## A crystal with a set transverse speed of sound, chosen from crystals that contain calcium

Which of 13 crystals that contain calcium has a transverse speed of sound of 0.96 km/s, within 0.10 km/s? The transverse speed of sound is calculated with SevenNet-l3i5 in SevenNet, one candidate at a time.

Each candidate's mean atomic mass is known beforehand and is shown in the following table.

| candidate | mean atomic mass (u) |
|---|---|
| CaTaNO2 (P4/mmm) | 53.41 |
| CaSn2Pb (P4/mmm) | 121.17 |
| Ca2NbAlO6 (Fm-3m) | 29.60 |
| Ca4Zr4S11O (P1) | 44.69 |
| BaCaNb2O6 (P4/mmm) | 45.92 |
| Ca2BiSbO6 (C2/m) | 50.69 |
| SrCa2N2 (P-3m1) | 39.16 |
| Ca2Ir2SO5 (Cm) | 57.67 |
| CaPb3 (Cu3Au type) | 165.42 |
| Sr2CaRu3O9 (P4/mmm) | 44.17 |
| Ca2Ge3O8 (C2/m) | 32.77 |
| CaMgGe (half-Heusler) | 45.67 |
| CaLaRu2O6 (Fm-3m) | 47.71 |

Since earlier results for crystals that contain calcium show that those with a higher mean atomic mass mostly have a lower transverse speed of sound, the mean atomic mass of each candidate offered a guide to where its transverse speed of sound would lie. The search starts with CaMgGe, which gives a transverse speed of sound of 3.05 km/s. The result lies above the target. The next candidate therefore has a higher mean atomic mass: CaPb3, at 165.42 u, which gives 0.90 km/s. This matches the target of 0.96 km/s, so the search stops with this crystal.